Looking through crystals of space group Pmmm for the right Fermi velocity

The question was which of 13 crystals of space group Pmmm has a Fermi velocity of 3.92 ×10⁵ m/s, within 0.20 ×10⁵ m/s. I calculated the Fermi velocity one candidate at a time with r2SCAN in GPAW 26.7.0.

For each candidate, the volume per atom is known from previous calculations:

| candidate | volume per atom (Å³) |
|---|---|
| TaW2Mo | 16.3 |
| ZrWSi2 | 16.0 |
| TiVSi2 | 13.6 |
| ZrTaSiGe | 17.4 |
| TiAl2W | 15.5 |
| NiPtRu2 | 13.4 |
| TiTaW2 | 16.5 |
| ZrTiSi2 | 16.2 |
| AlCuAgPt | 14.5 |
| Ti2SiGe | 15.3 |
| AlNiAgPt | 14.0 |
| FeCoPdPt | 13.7 |
| Ti2AlCu | 15.0 |

For crystals of space group Pmmm, previous results suggest that the volume per atom and the Fermi velocity mostly rise together. Candidates with a larger volume per atom should therefore have a higher Fermi velocity, and I chose on that basis.

1. The first candidate was TiAl2W, and its Fermi velocity came out as 4.57 ×10⁵ m/s.
2. The value was above the target. Going to a smaller volume per atom meant Ti2AlCu, at 15.0 Å³, which gave 3.28 ×10⁵ m/s.
3. A straight line through the last two results puts the target at a volume per atom of about 15.2 Å³. Of the candidates left, Ti2SiGe comes nearest (15.3 Å³), and it gave 4.00 ×10⁵ m/s.

This one fits, and the search ended after three runs.